The question now is which of 15 crystals that contain aluminium has a band gap of 0.715 eV, to within 0.100 eV. I calculate the band gap with r2SCAN in VASP, one candidate at a time.

The table below lists the mean atomic mass of each candidate, which is already known.

| candidate | structure | mean atomic mass (u) |
|---|---|---|
| LuAlO3 | Imma | 50 |
| Al5In3As4P4 | P1 | 56 |
| Zr2TaAlW4 | P4/mmm | 141 |
| SrAl2InAs | P3m1 | 66 |
| AlGa2In3As2P4 | Cm | 65 |
| NbAlCo2 | P4/mmm | 59 |
| BaLaAlO4 | I4mm | 52 |
| Hf2Ti2AlN3 | P6_3/mmc | 65 |
| Ba3Al2Si2 | Immm | 75 |
| Al4SbAs2P | I-4 | 51 |
| Al2In3As5 | R3m | 77 |
| AlGa5Sb6 | Cm | 92 |
| AlGaO3 | Pnma | 29 |
| TaAlSn2O6 | Fm-3m | 54 |
| Zr3Hf3AlSn | R3 | 119 |

Earlier results for crystals that contain aluminium show that those with a higher mean atomic mass mostly have a smaller band gap. I use this to guide my choice. My first choice is BaLaAlO4, with a result of 3.160 eV. Since the value lies above the target, I choose a crystal with a higher mean atomic mass. This is AlGa5Sb6 (92 u), which gives 0.418 eV. Drawing a straight line through the two latest points, I expect the target at a mean atomic mass of about 88 u. I take Al2In3As5, at 77 u, the nearest one left, and obtain 0.718 eV. That is within the tolerance, so this is the crystal I was looking for.